**The band gap of crystals of space group P3m1 that contain arsenic: locating a crystal with a wanted value**

The task is to find which of 10 crystals of space group P3m1 that contain arsenic has a band gap of 0.311 eV, within 0.040 eV. For this, the band gap of one candidate after another is calculated with PBEsol+D3(BJ), using SIESTA. Before the search is started, the known values of mean nearest-neighbour distance for the candidates are listed, taken from earlier calculations.

| candidate | mean nearest-neighbour distance (Å) |
|---|---|
| Cd2AsBr | 2.6217 |
| AlInAs2 | 2.4943 |
| Ga2AsP | 2.3749 |
| Al2GaSb2As | 2.5466 |
| In6Sb5As | 2.7591 |
| Ga3As2P | 2.3954 |
| AlIn2As3 | 2.5339 |
| ZnCdAsI | 2.5730 |
| GaInAs2 | 2.4964 |
| AlGa2As3 | 2.4424 |

Earlier results for crystals of space group P3m1 that contain arsenic show that those with a larger mean nearest-neighbour distance mostly have a smaller band gap. This is used to guide the choice of the next candidate.

To begin with, the band gap of Cd2AsBr is calculated. It is 0.000 eV. This result is too low, so a crystal with a smaller mean nearest-neighbour distance is chosen next: AlIn2As3, whose mean nearest-neighbour distance is 2.5339 Å. It gives 0.343 eV. The crystal that was sought has thus been found.